The question in this section is which of 9 crystals of space group Pm that contain nitrogen has a mean nearest-neighbour distance of 2.2542 Å, to within 0.0100 Å. The mean nearest-neighbour distance was calculated one candidate at a time with PBE in the unnamed plane-wave code.

The table below gives the mean atomic mass of every candidate, which was known beforehand.

| candidate | mean atomic mass (u) |
|---|---|
| Hf3GeSn2N8 | 68 |
| AlGa2InPN3 | 44 |
| Y2Sc3InN6 | 43 |
| Si2Ge3SnN8 | 36 |
| GaIn2BN4 | 46 |
| Si5GeN8 | 23 |
| V3Bi3N8 | 64 |
| Al3InN4 | 31 |
| ZrHf6TiC2N6 | 82 |

Among crystals of space group Pm that contain nitrogen, previous results show that the mean nearest-neighbour distance is mostly larger where the mean atomic mass is higher, so the choice was guided by the mean atomic mass. For the first candidate, AlGa2InPN3, the mean nearest-neighbour distance is 2.0322 Å. Since the result is too low, I moved to Hf3GeSn2N8, whose mean atomic mass is higher at 68 u, and this gives 2.0068 Å. Hf3GeSn2N8 gives a result further from the target, which goes against the rule of thumb and shows that the mean atomic mass is not all that counts. The search continues below. Since the result is too low, I moved to ZrHf6TiC2N6, whose mean atomic mass is higher at 82 u, and this gives 2.2542 Å. This lies close enough to the target of 2.2542 Å, so the search ended with this crystal after three runs.